**Finding the number of layers for a set band gap in GaSe (P6_3mc)**

The search varies the number of layers until the band gap of GaSe (P6_3mc) matches 1.141 eV within 0.040 eV, using LDA in CP2K 2026.2. A separate method, r2SCAN+D3(BJ), supplies the relaxed crystal structures used here. Only the settings 1, 2, 3 and 4 layers are available for this search.

The first run, at 2 layers, gives 1.371 eV.
The result lies above the target. A second run at 3 layers shows the direction and gives 1.154 eV.
This lies within the tolerance, so the search stops here.